**Which pressure gives AlGaAg2O4 (C2/m) the change in volume per atom I wanted**

To find the pressure that brings the change in volume per atom of AlGaAg2O4 (C2/m) to -9.464 % (within 0.300 %), I ran a series of PET-OMAD-S+D3(BJ) calculations in UPET 0.3.1. My runs are limited to 5, 10, 15 and 20 GPa, with nothing in between.

I started at 15 GPa and got -7.489 %.

This is above the target, but one run isn't enough to know where to go, so the second run was at 10 GPa, giving -5.345 %.

A straight line through the last two runs reaches the target at about 19.6 GPa. The nearest setting I can use is 20 GPa, which gives -9.412 %.

That meets the target within the tolerance, after three runs.